# Searching crystals that contain aluminium for a target formation energy

Which of 14 crystals that contain aluminium has a formation energy of −0.8522 eV/atom, within 0.1000 eV/atom? The formation energy is calculated with r2SCAN in VASP 6.6.1, one candidate at a time. Known mean nearest-neighbour distances of the candidates, from earlier calculations:

| candidate | mean nearest-neighbour distance (Å) |
|---|---|
| Ba2AlOsSe6 (Fm-3m) | 2.7118 |
| Al6Sb5P (Pm) | 2.5729 |
| Al4AsP3 (R3m) | 2.3779 |
| Al3Ni (R-3m) | 2.5320 |
| AlBiO3 (Imma) | 2.0145 |
| AlFe6SnC2 (Fm-3m) | 2.0827 |
| Al2AgAu (P-1) | 2.6174 |
| Zn2AlPN4 (I-4) | 1.7770 |
| Al8NiAg7 (Pm-3m) | 2.6667 |
| Li3AlGa2O6 (P-31m) | 1.9950 |
| Al2Mo (antifluorite) | 2.6364 |
| Zn2AlPd (F-43m) | 2.6422 |
| LuYAl2O6 (R3) | 1.9950 |
| Al2CoO4 (spinel) | 1.9184 |

In earlier results for crystals that contain aluminium, mean nearest-neighbour distances and formation energies mostly rise together, a larger mean nearest-neighbour distance going with a higher formation energy. This guides the choice. The first candidate is LuYAl2O6, with a formation energy of −3.4433 eV/atom. The result is too low. Ba2AlOsSe6, with the larger mean nearest-neighbour distance of 2.7118 Å, follows and gives −0.9425 eV/atom. This crystal is therefore the answer, found after two runs.